### Which of the crystals that contain bismuth has the wanted elastic constant C44

Among 11 crystals that contain bismuth, which one has an elastic constant C44 of 82.3 GPa, within 3.0 GPa? To answer this, we calculate the elastic constant C44 with PBEsol in the unnamed code, one candidate after another. We begin with known results. Earlier calculations provide the mean nearest-neighbour distance of each candidate, as listed below.

| candidate | mean nearest-neighbour distance (Å) |
|---|---|
| Li4TaV2BiO12 (R3) | 1.87 |
| ScAlBi2O6 (P-6m2) | 2.04 |
| MgSn2Bi2 (R-3m) | 3.05 |
| Li4TaNb2BiO12 (R3) | 1.95 |
| Th2BiIO2 (P4mm) | 2.69 |
| GdBi (rock salt) | 3.15 |
| Li3BiTe3 (R3c) | 2.75 |
| NaHf2BiO6 (R3) | 2.11 |
| Gd4BiSbO4 (P4/mmm) | 2.49 |
| AgSnBi (R-3m) | 2.82 |
| SrBi2O6 (P-31m) | 2.17 |

We draw on earlier results for crystals that contain bismuth. In these, a larger mean nearest-neighbour distance usually comes with a lower elastic constant C44. The search is guided accordingly. A first calculation, for NaHf2BiO6, gives an elastic constant C44 of 71.3 GPa. Too low. We move to a smaller mean nearest-neighbour distance and select Li4TaNb2BiO12, with 1.95 Å. There the value is 81.7 GPa. The search is complete after two runs. This is the crystal sought.